The question here is the number of layers at which the electron affinity of InS (P6_3/mmc) comes to 5.181 eV, within 0.020 eV. It is answered by calculations with LDA in CP2K. The geometries come from an earlier relaxation with PBE+D3(BJ). Calculations can be done at 1, 2, 3 and 4 layers and at no other setting.

The first run, at 2 layers, gives 5.046 eV. The value is too low. Since a single run does not show the direction, a second one follows at 4 layers and gives 5.185 eV. This is within the tolerance, and the search ends.